**Finding the pressure that gives Mg2Ge (antifluorite) a chosen minimum direct gap**

This section finds the pressure at which Mg2Ge (antifluorite) has a minimum direct gap of 1.896 eV, within 0.008 eV. The runs use HSE06@PBE in GPAW. The geometry of each crystal was relaxed beforehand, using r2SCAN. The available runs are limited to 0, 0.5, 1 and 1.5 GPa.

A first run is made at 0 GPa. The result is 1.727 eV. The opening run used the extreme setting at one end. Its result was too low. So the search moves inward to 1 GPa. This gives 1.843 eV.

A straight line through the last two points crosses the target at about 1.46 GPa. The run at 1.5 GPa, the nearest setting, gives 1.895 eV. The result is close enough to the target. The search took three runs.